I want to find the share of Si replaced by Sn at which SiC (zinc blende) has an entropy at 298 K of 8.5 J/(K·mol of atoms), within 0.6 J/(K·mol of atoms). For this I use PET-OMAD-S in UPET 0.3.1. My calculations are limited to the following settings: 0, 25, 50, 75 and 100 %.

My first calculation is at 100 %. It gives 20.5 J/(K·mol of atoms). My first run used a setting at one end of the range, and the value came out too high. That leaves settings on one side only, so I try 75 % next, which gives 17.8 J/(K·mol of atoms). Right direction, too small a step. Moving on to 50 %, I find 14.8 J/(K·mol of atoms). The value moved towards the target without reaching it, so I go further, to 25 %. It gives 11.5 J/(K·mol of atoms). The linear estimate from the last two runs is about 2 %. The nearest setting I can use is 0 %, and there I obtain 8.7 J/(K·mol of atoms). This is close enough to the target of 8.5 J/(K·mol of atoms), and the search ends after five runs.